The question is at which pressure the mean nearest-neighbour distance of ReO3 (ReO3 type) comes to 1.8780 Å, within 0.0020 Å. It is settled by MACE-MPA-0 calculations run in MACE 0.3.16. Runs are possible only at 0, 5, 10 and 20 GPa.

First run at 0 GPa gives 1.8953 Å.

Next run: 10 GPa, chosen because the value is too high and pressure usually brings the atoms closer together. It gives 1.8706 Å.

By a straight line through the last two points, the target lies at about 7.0 GPa. The run at 5 GPa, the closest setting available, gives 1.8821 Å.

The target of 1.8780 Å is bracketed by 5 GPa and 10 GPa, adjacent settings whose results both fall outside the tolerance. The nearer one is 5 GPa (1.8821 Å). By straight-line interpolation the target would be reached at about 6.8 GPa.